**Matching a set volume per atom within crystals of three elements**

The search covers 13 crystals of three elements and seeks a volume per atom of 8.9 Å³, within 0.8 Å³, using optB88-vdW in VASP for one candidate after another. The candidates and their known mean atomic masses are as follows.

| candidate | structure | mean atomic mass (u) |
|---|---|---|
| LuScS2 | P4/mmm | 71 |
| AlB2N3 | Cmc2_1 | 15 |
| NiPtGe2 | Pmc2_1 | 100 |
| Hf4CoP | P4/mcc | 134 |
| AlGaO3 | Imma | 29 |
| CuAgRu | P3m1 | 91 |
| MgCu3O4 | P4/mmm | 35 |
| Ti7VC4 | R3m | 36 |
| Pb2TeSe | R-3m | 155 |
| PdPtSi | P6_3/mmc | 110 |
| In3SbP2 | Imm2 | 88 |
| Y6Al2N | Fm-3m | 67 |
| GaAlSb2 | P-4m2 | 85 |

The search relies on a trend from earlier results for crystals of three elements: where the mean atomic mass is higher, the volume per atom is mostly larger as well.

The first result, for Hf4CoP, is 17.9 Å³. Since the value lies above the target, the search picks In3SbP2, whose mean atomic mass of 88 u is lower. It gives 29.3 Å³. Contrary to the rule of thumb, the value for In3SbP2 lies further from the target, so other factors besides the mean atomic mass play a part. Since the value lies above the target, the search picks AlB2N3, whose mean atomic mass of 15 u is lower. It gives 7.3 Å³. A straight line through the last two results reaches the target at a mean atomic mass near 20 u. Nearest among those left is AlGaO3 (29 u), with a result of 9.3 Å³. This matches the target of 8.9 Å³, and the search ends after four runs.